Finding a crystal with a given density among crystals of space group Pbam

To find which of 11 crystals of space group Pbam reaches a density of 12.219 g/cm³ within 0.200 g/cm³, candidates are calculated in turn with PBE in VASP.

For all candidates, the mean atomic mass is known in advance, as shown below.

| candidate | mean atomic mass (u) |
|---|---|
| Pd5Pb3 | 144 |
| S | 32 |
| Sr2PbO4 | 64 |
| KCO2 | 21 |
| Se | 79 |
| Mg2SnO4 | 33 |
| Cd2SnO4 | 58 |
| Na2NiCl4 | 35 |
| Ta2S5 | 75 |
| Ca2SnO4 | 38 |
| Zn2SnO4 | 45 |

The search is guided by a trend seen in earlier results for crystals of space group Pbam, where a higher mean atomic mass mostly comes with a higher density. The first candidate is Se, and its density comes out as 5.108 g/cm³. Since the last result is too low, Pd5Pb3 is chosen next for its higher mean atomic mass of 144 u. The calculation gives 12.226 g/cm³. That value is close enough to the target of 12.219 g/cm³, so this crystal is the one sought.